Searching crystals of space group Pmmm for a given maximum zone-centre phonon frequency without LO shift

There are 10 crystals of space group Pmmm to choose from. We look for one with a maximum zone-centre phonon frequency without LO shift of 378.89 cm⁻¹, within 30.00 cm⁻¹, calculating one candidate at a time with PBE in the unnamed code.

The mean nearest-neighbour distance of each candidate has been calculated before. The table that follows reports these results.

| candidate | mean nearest-neighbour distance (Å) |
|---|---|
| Ti2AlGa | 2.8026 |
| TaZnB4 | 1.9914 |
| ZrTiSi2 | 2.7138 |
| Mn2AlGa | 2.6313 |
| BaCaGa4 | 2.8204 |
| FePd3 | 2.7106 |
| HfWSiC | 2.4097 |
| HfSiGe2O8 | 1.8943 |
| HfTi2MoSi4 | 2.5946 |
| Ni2PdPt | 2.6331 |

Among crystals of space group Pmmm, a larger mean nearest-neighbour distance has in earlier results mostly gone together with a lower maximum zone-centre phonon frequency without LO shift. The search draws on this tendency.

1. Starting with HfWSiC, we obtain 480.10 cm⁻¹.
2. This is too high, so a crystal with a larger mean nearest-neighbour distance comes next. It is HfTi2MoSi4, with a mean nearest-neighbour distance of 2.5946 Å, and it gives 367.53 cm⁻¹.

The result falls within the tolerance around the target. This crystal is therefore the one looked for, found after two runs.